I looked for the strain along [001] under uniaxial stress at which Cu4AuPd3 (Pmm2) has a volume per atom of 13.930 Å³, within 0.009 Å³. The runs used PET-OMat-S in UPET 0.3.1. Keep in mind that the settings are limited to -3, -2, -1 and 0 %.

I started at 0 %. That gave 13.991 Å³.

The value so far is too high. We know that stretching a crystal usually gives it more volume. So I tried -2 % next. It gives 13.905 Å³.

A straight line through the last two runs reaches the target at about -1.4 %. The nearest available setting is -1 %. It gave 13.950 Å³.

No setting hits the target. -2 % and -1 % sit next to each other, and 13.930 Å³ falls between their results. Neither is close enough. The best is -1 % at 13.950 Å³. Linear interpolation puts the target at about -1.4 %.

For reference, this is the full list of runs in the order they were done.

```
strain (%)  volume per atom (Å³)
0                         13.991
-2                        13.905
-1                        13.950
```